We searched for the biaxial strain in the (001) plane that brings the density of Cs2IBrO6 (Cm) to 4.692 g/cm³ within 0.006 g/cm³, calculating each setting with revPBE+D3(BJ) in SIESTA 5.4.2. The available runs are restricted to -3, -2, -1 and 0 %, and intermediate settings were not computed.

The first run, at 0 %, gives 4.605 g/cm³. The value so far is too low, and since stretching a crystal usually lowers its density, the next run moved to -2 %, which gave 4.695 g/cm³. This lies within the tolerance around the target of 4.692 g/cm³, so the search ends after two runs.